**Tuning the density of BaF2 (fluorite) by pressure**

Calculations with LAK in VASP 6.6.1 are used to find the pressure at which the density of BaF2 (fluorite) comes to 4.850 g/cm³, to within 0.030 g/cm³. Calculations are available only at 0, 2.5, 5, 7.5 and 10 GPa.

Initially, a run is made at 10 GPa. It returns 5.445 g/cm³. So far the result is too high. It is known that pressure raises the density. The search therefore moves to 5 GPa, and the result there is 5.173 g/cm³.

The last two results, joined by a straight line, point to about -0.9 GPa. The nearest available setting is used, at 0 GPa, and gives 4.839 g/cm³. This is within the tolerance of the target, and the search ends here.

All runs are listed in the following table in the order of their execution.

| pressure (GPa) | density (g/cm³) |
|---|---|
| 10 | 5.445 |
| 5 | 5.173 |
| 0 | 4.839 |